The band gap of WS2 (single layer) is to reach 2.08 eV, within 0.02 eV, by a suitable choice of strain along the line at right angles to a shortest lattice vector under uniaxial stress. Calculations with GLLB-SC in GPAW 26.7.0 find it. All crystal structures had first been relaxed with PBE. Runs are possible only at 0, +0.8, +1.6 and +3.2 %.

Start at +1.6 %: the result is 2.30 eV. One run above the target fixes no direction, so a second is made at +3.2 %, giving 2.08 eV. This matches 2.08 eV within the tolerance, which ends the search.